To find a substitution energy of 2.55 eV within 0.10 eV among 12 bismuth-doped crystals that contain sulfur, we calculated the candidates one at a time with rev-vdW-DF2 in VASP 6.6.1. The distance to the site's neighbours of every candidate is already known from earlier calculations:

```
candidate  crystal structure                                                              defect  mean distance to neighbours (Å)
TaWSeS3                 P3m1                                          Bi-doped, cell of 36 atoms                           2.9558
NbW3SeS7                P3m1                                          Bi-doped, cell of 48 atoms                           3.0447
WMoTe2S2                P3m1                                          Bi-doped, cell of 24 atoms                           2.8810
Mo2TeS3                 P3m1                                          Bi-doped, cell of 24 atoms                           2.9112
WMoTe3S                P-3m1                                          Bi-doped, cell of 36 atoms                           2.8827
HfSnS4                 P-3m1                                          Bi-doped, cell of 24 atoms                           2.7152
SnTeS                   P3m1                                          Bi-doped, cell of 24 atoms                           2.9580
ZrMoS4                 P-6m2                                          Bi-doped, cell of 24 atoms                           2.7115
TiPtSe2S2              P-3m1                                          Bi-doped, cell of 24 atoms                           2.9346
Al4TeSe2S               P3m1                                          Bi-doped, cell of 32 atoms                           2.6860
SnSeS                   P3m1                                          Bi-doped, cell of 24 atoms                           2.7605
TiS2               CdI2 type  Bi-doped, +1% biaxial strain in the (0001) plane, cell of 27 atoms                           2.6586
```

Among bismuth-doped crystals that contain sulfur, a larger distance to the site's neighbours has mostly gone with a lower substitution energy in earlier results, and the search uses that as a guide. We start with Bi-doped Mo2TeS3, which gives 1.18 eV. The result is below the target, so the next candidate should have a smaller distance to the site's neighbours. Bi-doped WMoTe2S2, with 2.8810 Å, comes out at 3.79 eV. From the last two results, a straight line suggests a distance to the site's neighbours of roughly 2.8953 Å. We try Bi-doped WMoTe3S (2.8827 Å), the nearest remaining, and get 1.36 eV. This search comes up empty. The results from three runs and the selection rule put the wanted distance to the site's neighbours between 2.8810 Å and 2.8827 Å, and no remaining candidate has a value in that span. For reference, the closest was Bi-doped WMoTe3S at 1.36 eV.